Which of 10 crystals that contain palladium has a Young's modulus of 52.30 GPa, to within 5.00 GPa? We calculate the Young's modulus for one candidate at a time, using MACE-MPA-0 in MACE.

The table below lists the volume per atom of each candidate, taken from earlier calculations.

```
candidate            volume per atom (Å³)
MnCo2Pd5 (Pm)                        14.4
CuPdSn2 (P-3m1)                      20.1
Ni5Pd3Si8 (Pm)                       13.1
Zn2PdPtO4 (R-3m)                     12.1
Co5PdSi5Ge (Pmm2)                    11.9
ScInPdPt (F-43m)                     17.9
Zr3TiPd4Sn4 (P-43m)                  21.3
PdPtSi2 (Pmn2_1)                     15.0
Fe2Co3Ni2Pd (Pmm2)                   11.9
Au3Pd3Sn2 (P-6m2)                    18.0
```

Among crystals that contain palladium, a larger volume per atom has mostly gone with a lower Young's modulus in earlier results, and this helps us decide what to try next. The first candidate is Co5PdSi5Ge. Its Young's modulus comes out as 157.95 GPa. Too high. Following the rule of thumb, we move to a larger volume per atom and try Au3Pd3Sn2 (18.0 Å³), which gives 52.87 GPa. This is close enough, so this crystal is our answer after two runs.